Searching crystals of three elements for a target density

Using VASP 6.6.1 at the PBEsol level, we looked for a crystal among 13 crystals of three elements whose density is 3.837 g/cm³, within 0.300 g/cm³, one calculation at a time.

Each candidate's mean atomic mass, already known, is given below.

```
candidate  structure  mean atomic mass (u)
HfTi2O6        P-3m1                 41.14
Pt2SbAs        P-6m2                146.71
MnCoB2        Pmn2_1                 33.87
ZrMoH           Amm2                 62.73
Nd2FeO4       I4/mmm                 58.33
In2Ag5Au        C222                120.75
Pr2AuO4       I4/mmm                 77.54
Sr2FeH6        Fm-3m                 26.35
KInS2          I-42d                 54.51
La5PN4          C2/m                 78.16
NiAgO2         P-4m2                 49.64
Al4GaP5          R3m                 33.25
InH2F         P4/mmm                 33.96
```

The choice is guided by earlier results for crystals of three elements: in these, a higher mean atomic mass usually comes with a higher density.

For MnCoB2, the first candidate, the density is 7.206 g/cm³. Too high. A lower mean atomic mass should help, so Sr2FeH6 (26.35 u) comes next, giving 3.974 g/cm³. Sr2FeH6 gives 3.974 g/cm³, close enough to 3.837 g/cm³.